### Steering the band gap of WS2 (P6_3/mmc) with the pressure

The band gap of WS2 (P6_3/mmc) should come to 0.9 eV, within 0.1 eV. The question is which pressure achieves this, and SOGGA11 calculations in VASP 6.6.1 settle it. A separate method, r2SCAN+D3(BJ), was used to relax the structures first. Runs were possible at a fixed set of values, namely 0, 2, 4 and 6 GPa.

At 6 GPa, the first calculation yields 0.7 eV. The first run sat at one end of the range of settings, and its result came out too low. That leaves settings on one side only. The next run, at 4 GPa, gives 0.9 eV. It lies within the tolerance of the target. No further run is needed.